# Crystals that contain bismuth: identification of a crystal with a specified Debye temperature

Target: Debye temperature of 167 K, within 10 K, among 15 crystals that contain bismuth. Method PBE, program unnamed, one candidate per run. Earlier calculations give the mean nearest-neighbour distance of all candidates. They are collected in the following table.

| candidate | structure | mean nearest-neighbour distance (Å) |
|---|---|---|
| Li6BiAs | P4/mmm | 2.76 |
| Sc2AlBiO6 | R3 | 2.02 |
| TlBiTe2 | R-3m | 3.25 |
| HfPtBi | I4mm | 2.92 |
| Sr2NbBiO6 | Amm2 | 2.04 |
| Al3In3Bi3AsP2 | Cm | 2.55 |
| GaIn2BiO6 | R3 | 2.10 |
| YBi | rock salt | 3.17 |
| BaNaTiBiO6 | F-43m | 2.17 |
| KBiS2 | R-3m | 2.96 |
| Na2LiBi3S6 | C2/m | 2.84 |
| Al3In3Bi3As2P | Cm | 2.57 |
| AgBiO2 | R-3m | 2.16 |
| NaBiTe2 | R-3m | 3.20 |
| La2Al3BiO9 | P-3m1 | 2.06 |

Among crystals that contain bismuth, earlier results indicate that a larger mean nearest-neighbour distance mostly goes with a lower Debye temperature. The choice of candidates was guided by this.

Starting with Li6BiAs, a Debye temperature of 325 K is obtained. To bring the value down, TlBiTe2 is calculated (mean nearest-neighbour distance 3.25 Å, larger): 150 K. By the linear estimate, the mean nearest-neighbour distance should be about 3.20 Å. Nearest among the remaining crystals: NaBiTe2, 3.20 Å, giving 164 K. The crystal sought is therefore this one. No further candidates were examined.